### Choosing biaxial strain in the (0001) plane to set the Fermi velocity of HfTiSiC (R3m)

The aim is to find the biaxial strain in the (0001) plane at which HfTiSiC (R3m) has a Fermi velocity of 4.929 ×10⁵ m/s, to within 0.020 ×10⁵ m/s. I use SCAN in VASP. Structures had been relaxed with r2SCAN prior to these runs. I can run calculations only at the following settings: 0, +1.5, +3 and +4.5 %.

Starting at 0 %, I get 5.084 ×10⁵ m/s.

My first run used the setting at one end of the range, and its result came out too high. That leaves only settings on one side, so I ran +1.5 % next, which gives 4.920 ×10⁵ m/s. The value is close enough to 4.929 ×10⁵ m/s, so I end the search after two runs.